Our goal is a crystal with an effective electron mass of 0.5 mₑ, allowing 0.1 mₑ either way. There are 9 crystals of space group C2/m to choose from, and each calculation, done with PBEsol in the unnamed code, covers one of them. Earlier calculations give the band gap for each candidate, as listed here.

| candidate | band gap (eV) |
|---|---|
| Lu2ScAlO6 | 3.85 |
| ScAlIn2O6 | 1.61 |
| Pb2SO5 | 3.11 |
| ThZr2O6 | 4.39 |
| ScAlGa2O6 | 1.81 |
| La2ScInO6 | 4.20 |
| La2ScGaO6 | 4.06 |
| La2ScAlO6 | 3.97 |
| Y2ScAlO6 | 4.25 |

Among crystals of space group C2/m, a larger band gap has mostly gone with a larger effective electron mass in earlier results, which tells us where to look. First up is ScAlIn2O6, with a result of 0.3 mₑ. This is too low, so a crystal with a larger band gap is chosen next: ScAlGa2O6, with a band gap of 1.81 eV. It gives 0.3 mₑ. Since the result is too low, Pb2SO5 comes next. Its band gap of 3.11 eV is larger. The calculation gives 0.6 mₑ. This crystal fits the target, and the search is done.